From 9 crystals of four elements, a crystal is to be identified whose shear modulus is 82 GPa, within 2 GPa. The shear modulus is obtained one candidate at a time from PET-OMat-S calculations in UPET 0.3.1.

The volume per atom of each candidate is known from earlier calculations and is listed below.

| candidate | volume per atom (Å³) |
|---|---|
| FeNi3Pd3Pt (P-4m2) | 13.3 |
| MnFe4Ni3Pt2 (P4mm) | 12.4 |
| Ga3InSbP3 (Pmm2) | 24.1 |
| Ga3In3As5P (Pmm2) | 26.1 |
| YSc2Al3N6 (C2/m) | 11.0 |
| TiNbAl2Pt4 (P4/mmm) | 15.5 |
| Cu2B2Te3S (C2) | 19.7 |
| TiNi2PtSi8 (Cmmm) | 14.8 |
| MgZn2Cd2S5 (R3m) | 23.1 |

The choice is guided by earlier results for crystals of four elements: where the volume per atom is larger, the shear modulus mostly takes a smaller value.

For Cu2B2Te3S, the first candidate, the calculation gives 43 GPa. As the value falls short of the target, the next candidate should have a smaller volume per atom. This is MnFe4Ni3Pt2, at 12.4 Å³, which gives 88 GPa. The last two results, joined by a straight line, point to a volume per atom of about 13.4 Å³. The nearest candidate left is FeNi3Pd3Pt (13.3 Å³), which gives 67 GPa. The search therefore ends without a match. On the evidence of the results so far and the rule that guided the search, the wanted crystal should have a volume per atom between 12.4 Å³ and 13.3 Å³, yet none of the untried candidates falls within that interval. The closest value obtained was that of MnFe4Ni3Pt2, at 88 GPa.